# The share of Te replaced by Se at which CdTe (zinc blende) reaches a target maximum zone-centre vibration frequency

This section searches for the share of Te replaced by Se that brings the maximum zone-centre vibration frequency of CdTe (zinc blende) to 166.03 cm⁻¹, within 1.00 cm⁻¹. All runs use r2SCAN in VASP. Our runs are limited to the settings 0, 25, 50, 75 and 100 %.

We start at 100 % and obtain 180.47 cm⁻¹. I start at one end of the range, and the result is too high. This leaves settings on one side only. With 75 %, the value becomes 174.51 cm⁻¹. A linear estimate from the last two points puts the target at about 39 %. The closest setting available is 50 %, and it yields 169.74 cm⁻¹. Drawing a straight line through the last two results, we place the target at about 31 %. At 25 %, the nearest setting we can use, the result is 162.48 cm⁻¹. Settings 25 % and 50 % sit next to each other, and their results enclose 166.03 cm⁻¹. Neither one is close enough, so the search ends without a match. The nearest result comes from 25 % (162.48 cm⁻¹). Interpolating linearly between them gives about 37 %.